**What pressure brings the lattice parameter a of Ga2In3As3P2 (R3m) to a target value**

At what pressure does Ga2In3As3P2 (R3m) get a lattice parameter a of 4.1090 Å, within 0.0040 Å? Calculations with PBEsol in VASP 6.6.1 answer that. Runs were only possible at 0, 1, 2 and 3 GPa, so the answer is limited to those points.

I began at 0 GPa and got 4.1209 Å.

Here the physics helps: pressure usually shortens the lattice parameters. With the current value too high, the search moves to 2 GPa, giving 4.0790 Å.

The last two results, joined by a straight line, hit the target at roughly 0.6 GPa. So next is 1 GPa, giving 4.0995 Å.

No setting hits the target. The target of 4.1090 Å lies between the results for 0 GPa and 1 GPa, two neighbouring settings, but neither is within tolerance. The closest is 1 GPa at 4.0995 Å, and a straight line between the two results reaches the target at about 0.6 GPa.